Finding a crystal with a given bulk modulus among crystals of space group Pm-3m that contain phosphorus

Among 12 crystals of space group Pm-3m that contain phosphorus, we look for one with a bulk modulus of 75 GPa ± 3 GPa. Candidates are calculated one by one with PET-OMAD-S in UPET 0.3.1. Earlier calculations give the volume per atom of each candidate:

<table>
<tr><th>candidate</th><th>volume per atom (Å³)</th></tr>
<tr><td>La4P3Se</td><td>27.044</td></tr>
<tr><td>La4P3N</td><td>25.034</td></tr>
<tr><td>Y4As3P</td><td>23.360</td></tr>
<tr><td>Lu3InP</td><td>25.896</td></tr>
<tr><td>Al4PN3</td><td>10.443</td></tr>
<tr><td>Y4P3S</td><td>21.580</td></tr>
<tr><td>La4PN3</td><td>20.773</td></tr>
<tr><td>La4P3S</td><td>26.386</td></tr>
<tr><td>Sc4Sb3P</td><td>22.960</td></tr>
<tr><td>La4PS3</td><td>25.116</td></tr>
<tr><td>Y4Sb3P</td><td>27.012</td></tr>
<tr><td>La4SbP3</td><td>28.786</td></tr>
</table>

The choice follows a trend from earlier results for crystals of space group Pm-3m that contain phosphorus: where the volume per atom is larger, the bulk modulus is mostly lower.

The search starts with Y4P3S, which yields 97 GPa. The result lies above the target. A crystal with a larger volume per atom comes next, La4P3N (25.034 Å³), and gives 86 GPa. A straight line through the last two results puts the target at a volume per atom of about 28.488 Å³. Of the remaining candidates, La4SbP3 comes nearest (28.786 Å³) and gives 76 GPa. This crystal is the match, and the search concludes.